We searched 16 crystals that contain magnesium for one with a formation energy of −0.70 eV/atom, within 0.10 eV/atom, computing the formation energy of each candidate in turn with PBE+D4 in CP2K 2026.2.

Earlier calculations provide the volume per atom for the candidates, as summarised in the table.

```
candidate      structure  volume per atom (Å³)
Mg5ZnS6             Cmmm                17.349
RbKMg2F6           Fm-3m                13.836
Rb4SrMgZn2F12     I4/mmm                16.140
MgZnO2               R3m                12.258
MgZn2O3            I-4m2                12.175
MgZnSe2               Cm                24.751
Mg3ZnS4            P-6m2                20.426
Mg4Zn3CdTe8          R3m                31.794
Na5Mg              P-62m                33.842
Mg5ZnO6             Cmmm                 9.728
MgZn2Se3           I-4m2                24.110
MgZn3CdS5            R3m                21.141
MgZn2CdO4           Amm2                13.826
Mg3ZnO4            P-6m2                11.314
MgZnH4O4            P2/m                 8.249
MgF2              rutile                11.487
```

Among crystals that contain magnesium, a larger volume per atom has mostly gone with a higher formation energy in earlier results, and this guides which candidate to try.

We started with MgZnH4O4, which gives −1.46 eV/atom. Too low, so a larger volume per atom was needed next. RbKMg2F6, with a volume per atom of 13.836 Å³, yields −3.26 eV/atom. Against the rule of thumb, RbKMg2F6 took the value further from the target, which shows that the volume per atom alone does not decide the outcome. The search went on. Since the result is too low, we chose Na5Mg, whose volume per atom is larger at 33.842 Å³, and obtained 0.04 eV/atom. The last two results, taken on a straight line, call for a volume per atom near 29.356 Å³, and the best match remaining, Mg4Zn3CdTe8 with 31.794 Å³, gives −0.65 eV/atom. At −0.65 eV/atom, Mg4Zn3CdTe8 meets the target, which completes the search.